# Tuning the density of CoNiSi4 (P4/mmm) by biaxial strain in the (001) plane

Target: a density of 4.865 g/cm³ for CoNiSi4 (P4/mmm), within 0.003 g/cm³. Variable: biaxial strain in the (001) plane. Method: CHGNet 0.3.0 in the chgnet package. Runs can be made only at -3, -1.5, 0, +1.5 and +3 %. Settings in between cannot be run.

The search begins at −1.5 %, with a result of 4.943 g/cm³.

Because stretching a crystal usually lowers its density and the current value is too high, the next setting to try is +1.5 %. This yields 4.867 g/cm³. At +1.5 % the value is 4.867 g/cm³. The target is met after two runs.